Finding the pressure at which HfSi3C4 (P3m1) has the desired change in volume per atom

The aim is to find the pressure at which the change in volume per atom of HfSi3C4 (P3m1) comes to -6.9 %, within 0.3 %. Calculations with PBE in VASP 6.6.1 are used for this. Runs can be carried out at the following settings only: 5, 10, 15 and 20 GPa.

The first run, at 5 GPa, gives -2.5 %. Since the first run was made at an extreme setting and returned a value that was too high, the search can continue in one direction only. The next run used 15 GPa and gave -6.8 %. The result lies within the tolerance of the target value, so the search is complete after two runs.